The longitudinal speed of sound is to be 6.469 km/s, within 0.100 km/s, for one of 13 crystals that contain indium. Candidates are calculated singly with MACE-MPA-0, using MACE.

For every candidate the mean atomic mass is known in advance:

| candidate | structure | mean atomic mass (u) |
|---|---|---|
| In3Pd8Bi | P-6m2 | 117 |
| Zn2Ga3InO8 | R-3m | 42 |
| Ti2InB | P6_3/mmc | 55 |
| In4SbAs2P | I-4 | 95 |
| ScIn2N3 | P-3m1 | 53 |
| InBSbN | R3m | 65 |
| YInSi2O7 | C2 | 34 |
| In2CdTe2Se2 | Ama2 | 108 |
| GaIn2Tl2Sb5 | Imm2 | 132 |
| Ga3In5Ir4 | P-43m | 129 |
| Al2Ga3InP6 | P3m1 | 47 |
| Na2CrInO4 | C2/m | 35 |
| GaInBiAs | Cm | 117 |

For crystals that contain indium, earlier results show the longitudinal speed of sound is mostly lower where the mean atomic mass is higher. That points the way. Starting with YInSi2O7, the calculated longitudinal speed of sound is 7.019 km/s. The value is too high. Moving to a higher mean atomic mass, Al2Ga3InP6 (47 u) gives 6.141 km/s. From the last two results, a straight line places the target at about 42 u in mean atomic mass. We take Zn2Ga3InO8 (42 u) and obtain 6.435 km/s. The result agrees with the target of 6.469 km/s within the tolerance, so this is the crystal sought.